Question: which of 11 crystals of space group P4/mmm that contain carbon has an electron–phonon coupling constant of 0.19, within 0.02? Method: r2SCAN in the unnamed code, one candidate per run. Earlier calculations give the Drude plasma energy of each candidate. They are listed below.

| candidate | Drude plasma energy (eV) |
|---|---|
| ZrHfC2 | 3.3 |
| TiTaC2 | 6.4 |
| ZrTiC2 | 3.3 |
| ZrTaC2 | 6.5 |
| TiNbC2 | 6.0 |
| ZrHfCN | 6.4 |
| HfTiC2 | 3.6 |
| HfTiCN | 6.0 |
| HfNbC2 | 6.2 |
| ZrNbC2 | 6.0 |
| Zr2CN | 6.2 |

Among crystals of space group P4/mmm that contain carbon, those with a higher Drude plasma energy mostly have a larger electron–phonon coupling constant. The search uses this as a guide.

TiTaC2 is calculated first. It gives 0.53. Too high. HfTiC2 is chosen next for its lower Drude plasma energy of 3.6 eV. The result is 0.24. This is too high. A crystal with a lower Drude plasma energy is next: ZrHfC2, with 3.3 eV. It gives 0.18. The crystal meets the target. No further candidates are needed.